Which of 10 crystals of space group P-6m2 has a density of 6.3 g/cm³, within 0.2 g/cm³? Calculations with rev-vdW-DF2 in CP2K answer this, one candidate at a time. The candidates are listed below together with their mean atomic mass, which is known already.

| candidate | mean atomic mass (u) |
|---|---|
| TiNbAlC | 45 |
| WMoSe4 | 99 |
| Cu2AgSn | 88 |
| HfMoS4 | 67 |
| TaTlSe4 | 117 |
| Al2B2PN3 | 19 |
| BaPdAs | 106 |
| TaAlSe4 | 87 |
| B2AsN | 28 |
| WAsBr | 113 |

The candidates are chosen with a rule drawn from earlier results for crystals of space group P-6m2, in which those with a higher mean atomic mass have mostly shown a higher density. Taking HfMoS4 as the first candidate, we obtain a density of 5.7 g/cm³. Being too low, this points towards a higher mean atomic mass. The candidate Cu2AgSn, with a mean atomic mass of 88 u, gives 7.9 g/cm³. As the last result is too high, we move to TaAlSe4, whose mean atomic mass is lower at 87 u, and obtain 6.4 g/cm³. The calculation for TaAlSe4 gives 6.4 g/cm³, which meets the target, so TaAlSe4 is the crystal sought.